The question here is at which pressure the volume per atom of Sn (I4_1/amd) reaches 25.90 Å³, within 0.06 Å³. It is answered with PBEsol calculations in Quantum ESPRESSO. Calculations for this entry are available only at 0, 1, 2 and 3 GPa.

Starting at 0 GPa, the calculation gives 26.77 Å³. Given that pressure lowers the volume per atom, a result that is too high calls for a move toward 2 GPa. The run there gives 25.91 Å³. This meets the target of 25.90 Å³ within the tolerance, and the search is complete.